I looked for the strain along [001] under uniaxial stress at which ZrHf3O8 (P-42m) has a density of 9.21 g/cm³, within 0.01 g/cm³. The runs used PET-MAD-S 1.6 in UPET. Keep in mind that the settings are limited to -2, -1, 0, +1 and +2 %.

First I tried 0 %. The result was 9.36 g/cm³. We are too high at this point. It is known that stretching a crystal usually lowers its density. That points to +2 %, which gives 9.21 g/cm³. This lies within the tolerance of the target. The search took two runs.